The aim was to find which of 12 crystals of space group R-3c had a transverse speed of sound of 2.09 km/s, within 0.10 km/s. The transverse speed of sound was calculated for one candidate at a time with MACE-MPA-0 in MACE 0.3.16. The table below records the mean nearest-neighbour distance of each candidate, taken from earlier calculations.

| candidate | mean nearest-neighbour distance (Å) |
|---|---|
| ScInO3 | 2.08 |
| VBO3 | 1.52 |
| ZnSe3C | 2.04 |
| LiAsO3 | 1.77 |
| ScBS3 | 1.98 |
| AlInO3 | 1.96 |
| V2O3 | 2.01 |
| Cs6I4O | 3.28 |
| NbCu5 | 2.60 |
| GaBO3 | 1.51 |
| AlInS3 | 2.43 |
| AlInSe3 | 2.58 |

Earlier data on crystals of space group R-3c linked a larger mean nearest-neighbour distance with a lower transverse speed of sound in most cases. This relation, limited to crystals of space group R-3c, directed the search.

For ScInO3, the first candidate, the result was 2.97 km/s. Since the value exceeded the target, AlInS3 was chosen for its larger mean nearest-neighbour distance of 2.43 Å. Its result was 2.45 km/s. Linear estimate of the mean nearest-neighbour distance at the target: about 2.67 Å. Nearest remaining candidate: NbCu5 (2.60 Å). Result: 2.14 km/s. It matched 2.09 km/s within the tolerance, which identified it as the crystal looked for. The search took three runs.